The question addressed here is which biaxial strain in the (001) plane brings the mean nearest-neighbour distance of Nb3B4 (Immm) to 2.0581 Å, to within 0.0020 Å, and it is answered by a series of PBE calculations with VASP 6.6.1. Runs are available at -3, -2, -1 and 0 % and at no other setting.

The search opens with a run at −1 %, which gives 2.0696 Å.

As the current result is too high and stretching a crystal usually moves its atoms apart, the search continues on the side this indicates, with −3 %. That run gives 2.0421 Å.

From a straight line through the last two points, the target should lie at about −1.8 %. The closest setting that can be used is −2 %, which yields 2.0582 Å.

This lies within the tolerance around the target of 2.0581 Å, so the search ends here after three runs.